# Identifying a crystal with a set density among crystals of space group P-6m2

Using SIESTA 5.4.2 with vdW-DF-cx, density is calculated candidate by candidate to find which of 8 crystals of space group P-6m2 reaches 7.604 g/cm³ within 0.100 g/cm³.

For every candidate, mean atomic mass is known in advance:

```
candidate  mean atomic mass (u)
TaMoTe2S2                 99.37
ZnPbS2                    84.17
Pd2SnBi                  135.13
ZnSiN2                    30.37
GaInS2                    62.17
Sc2AlP3                   34.97
ZnSnN2                    53.03
ZnGeN2                    41.51
```

For crystals of space group P-6m2, earlier results show that a higher mean atomic mass mostly goes with a higher density. This trend guides the choice of the next candidate.

For GaInS2, the first candidate, the calculated density is 4.313 g/cm³. A higher mean atomic mass is needed, and TaMoTe2S2 (99.37 u) is calculated next, returning 7.659 g/cm³. Matching the target of 7.604 g/cm³, this crystal is the one sought, found after two runs.